This example asks at which share of As replaced by P the lattice parameter c of Ga7Sb3As4 (R3) equals 9.89 Å, to within 0.01 Å. We answer it by calculations in UPET with PET-OMAD-S. Calculations are available only at the following settings: 0, 25, 50, 75 and 100 %.

At 0 %, the first calculation gives 10.14 Å. Since the first run already sat at one end of the range of settings and its value was too high, the remaining candidates all lie on one side of it. Of these, 50 % comes next, and it gives 10.01 Å.

Taking the last two runs and joining them with a straight line, we expect the target at roughly 96 %. The closest available setting, 100 %, gives 9.89 Å. This is within the tolerance of the target, so the search ends here.

For reference, the runs described above are collected in the following table, in the order they were carried out.

```
share replaced (%)	c (Å)
0	10.14
50	10.01
100	9.89
```